Finding a desired mean nearest-neighbour distance among crystals of three elements

The goal is a mean nearest-neighbour distance of 2.74 Å, within 0.02 Å. We test 12 crystals of three elements one by one, using PBE in the unnamed code.

The known mean atomic masses of the candidates are as follows.

\begin{tabular}{lrr}
\hline
candidate & structure & mean atomic mass (u) \\
\hline
HfVN2 & P-6m2 & 64.4 \\
Mg3ZnSe4 & P-43m & 56.8 \\
TaWN2 & P-3m1 & 98.2 \\
Sr2CuO3 & Immm & 47.8 \\
AlInO3 & C2/m & 38.0 \\
FeCo2Ni & P4/mmm & 58.1 \\
Mo2P3F3 & Cmmm & 42.7 \\
MgHgS2 & P4/mmm & 72.3 \\
NiMoP2 & P6\_3/mmc & 54.1 \\
AlCu2Ag & Cmmm & 65.5 \\
Al4Ni5Cu7 & P-43m & 52.9 \\
Cd2TeSe & P3m1 & 107.8 \\
\hline
\end{tabular}

Earlier results for crystals of three elements show that a higher mean atomic mass mostly goes with a larger mean nearest-neighbour distance. This guides the choice.

A first calculation, for Sr2CuO3, gives 2.15 Å. Since this is too low, a crystal with a higher mean atomic mass is taken next: TaWN2, with a mean atomic mass of 98.2 u, which gives 2.21 Å. Below the target, the search moves to a higher mean atomic mass and takes Cd2TeSe (107.8 u). This gives 2.73 Å. This is the crystal sought. In total, three runs were made.